Using PBEsol in VASP 6.6.1, we vary the pressure for AuPdSn2 (P-31m) until its volume per atom comes to 20.9 Å³, within 0.1 Å³. We can run the calculations at 0, 2, 4 and 6 GPa, and at no other settings.

We start at 4 GPa and obtain 20.2 Å³. Because pressure lowers the volume per atom, a value that is too low calls for 0 GPa next. This run gives 20.9 Å³. That meets the target: at 0 GPa, the result is 20.9 Å³, after two runs in all.